Using r2SCAN in VASP, we looked for the pressure at which the mean nearest-neighbour distance of Al2GaInN4 (P-6m2) equals 1.989 Å to within 0.001 Å. Runs are only possible at the following settings: 0, 2, 4, 6 and 8 GPa.

The first run, at 8 GPa, gives 1.976 Å.

Our current value is too low. Physics points the way here: pressure usually brings the atoms closer together. Following that, we moved to 4 GPa and obtained 1.985 Å.

Fitting a straight line through the two most recent results gives about 2.2 GPa, and the nearest setting, 2 GPa, yields 1.990 Å.

The result is within the tolerance, which completes the search after three runs.